# Finding the pressure at which Y2PF3 (Cmmm) reaches the wanted band gap

You want to know what pressure brings the band gap of Y2PF3 (Cmmm) to 0.77 eV, give or take 0.01 eV. I find out with PBEsol in GPAW. Keep in mind that the setup allows 0, 2, 4 and 6 GPa and nothing else.

The first result, at 0 GPa, is 0.87 eV. The first run was made at an extreme of the available settings, and the value obtained was too high. Only the settings on one side therefore remain, and 2 GPa is taken next. It gives 0.83 eV.

That is the right direction, but not yet far enough. At 6 GPa, further on, I get 0.72 eV. The linear estimate from the last two runs puts the target at about 4.2 GPa. At 4 GPa, the closest setting I can use, the value is 0.77 eV. This lies within the tolerance, so I stop the search.